Using SevenNet at the SevenNet-0 level, we calculate the mean nearest-neighbour distance of 13 crystals of four elements one at a time until a value of 1.908 Å, within 0.020 Å, is found.

Known values of the mean atomic mass for all candidates are summarised as follows.

```
candidate   structure  mean atomic mass (u)
Li2GePbS4         I-4                    53
NiPdSiGe       Pmc2_1                    66
Zr2NbMn8Al       P3m1                    62
ZrHf2SnO8       I-42m                    58
CaLi2Ta2O7     I4/mmm                    44
ScAlCu2O4        P2/m                    33
LaYCdO4          I4mm                    58
ZrHfSi2O8        Pmmm                    38
ZrTaAlC3         C2/m                    56
Zr3CrMo2N6       P3m1                    50
Cd3Br3ClF2       Fmm2                    72
MnGaFeAs         P2_1                    64
Ag3Bi2SbS6      P-3m1                    88
```

The choice of candidates is guided by the observation, from earlier results for crystals of four elements, that a higher mean atomic mass tends to coincide with a larger mean nearest-neighbour distance.

For the first candidate, CaLi2Ta2O7, the calculated mean nearest-neighbour distance is 2.044 Å.

With the value too high, a lower mean atomic mass is sought, and ZrHfSi2O8 (38 u) is selected. It returns 1.896 Å.

This crystal therefore meets the criterion of 1.908 Å, and the search concludes after two runs.